Goal: a volume per atom of 26.491 Å³ for Zn3Te2Se (I-4m2), within 0.020 Å³, set by strain along [001] under uniaxial stress. All runs are Stillinger-Weber calculations in LAMMPS 22 Jul 2025. Permitted settings for the runs are -1.2, 0, +1.2 and +2.4 %. Intermediate values are not available.

Starting at +2.4 % gives 26.708 Å³. The current value is too high, and stretching a crystal usually gives it more volume. The search therefore moves to 0 %. The result there is 26.500 Å³. That meets the target within the tolerance. The search stops here after two runs.